To find the pressure that brings the maximum zone-centre phonon frequency without LO shift of Hf (hcp) to 105.3 cm⁻¹ (within 0.6 cm⁻¹), I ran a series of PBEsol calculations with the unnamed code. For this one, runs can be done at 0, 1, 2 and 4 GPa and nowhere in between.

The run at 1 GPa is the starting point, and it yields 108.3 cm⁻¹.

Too high, but a single run doesn't show the trend. A second run at 0 GPa gives 105.1 cm⁻¹. That meets the target within the tolerance, and the search ends here.